We have 12 crystals that contain oxygen and want the one whose density is 4.508 g/cm³, give or take 0.200 g/cm³. Using r2SCAN in VASP, we compute the density candidate by candidate. We start from the known mean atomic mass of each candidate:

\begin{tabular}{lrr}
\hline
candidate & structure & mean atomic mass (u) \\
\hline
Li3Fe3NiO8 & R-3m & 25 \\
Sr2ZrHfO6 & I4/m & 54 \\
HfTaO4 & P-42\_1m & 71 \\
YInO3 & Pm & 50 \\
Zr3Hf3O2 & P1 & 105 \\
TaHO2 & P4/mmm & 53 \\
Hf3GeO8 & P2/m & 61 \\
NaScW2O8 & I-4 & 47 \\
Sr2TiRuO6 & P4/mmm & 42 \\
TaAgO3 & Fd-3m & 67 \\
BiO2 & fluorite & 80 \\
Ca2ZrHfO6 & P4/mmm & 45 \\
\hline
\end{tabular}

We can use a trend from earlier results. For crystals that contain oxygen, the density is mostly higher where the mean atomic mass is higher.

1. Our first calculation, for HfTaO4, gives 9.661 g/cm³.
2. Too high, so we move to a lower mean atomic mass and try Li3Fe3NiO8 (25 u), which gives 4.412 g/cm³.

So this is the crystal we wanted, and the search ends here.